Dependence of the volume per atom of MgZnSe2 (P6_3mc) on the pressure and search for a target value

Runs at different values of the pressure were performed with LDA in VASP in order to bring the volume per atom of MgZnSe2 (P6_3mc) to 23.477 Å³, within 0.100 Å³. The settings accessible to the calculations are restricted to 0, 2, 4 and 8 GPa.

The initial run is performed at 8 GPa and gives 21.137 Å³. Because pressure lowers the volume per atom, and the current value is too low, the search was moved to 2 GPa. There, 22.782 Å³ was obtained. A linear estimate from the last two runs places the target at about -0.5 GPa. The calculation is therefore performed at 0 GPa, the closest available setting, and yields 23.507 Å³. This result meets the target within the tolerance. The search was accordingly concluded, three runs having been made in all.